The electronic permittivity of CdAs2O6 (P-31m) was to be brought to 4.37, within 0.02, by choosing the biaxial strain in the (0001) plane. Each run used PBEsol in VASP. Runs were possible only at 0, +1, +2 and +3 %.

At +1 %, the first run gave 4.27.

Since the result was too low and the direction was not yet known, a run at +3 % was added. It returned 4.50.

The last two results, joined by a straight line, pointed to about +1.9 %. The nearest setting was +2 %, which gave 4.38.

The result fell inside the tolerance, so no further runs were made. The search took three runs.